This search looks among 10 crystals of space group Pnma for a mean nearest-neighbour distance of 2.564 Å, within 0.030 Å, calculating one candidate at a time with PET-MAD-S 1.6+D3(BJ) in UPET 0.3.1. Each candidate's mean atomic mass is known beforehand and shown in the table below.

```
candidate	mean atomic mass (u)
TaCuS3	68
SrHfO3	63
CS2	25
LaYO3	55
Sb2Se3	96
Bi2Se3	131
BiSCl	92
BiSbS3	85
SbSeI	109
BiSI	123
```

Among crystals of space group Pnma, a higher mean atomic mass has mostly gone with a larger mean nearest-neighbour distance in earlier results. The search uses this as a guide.

For the first candidate, LaYO3, the result is 2.273 Å.

BiSbS3 follows, as its mean atomic mass of 85 u is higher and the last result was too low. The result is 2.581 Å.

This is within the tolerance of the target, so this crystal is the one sought.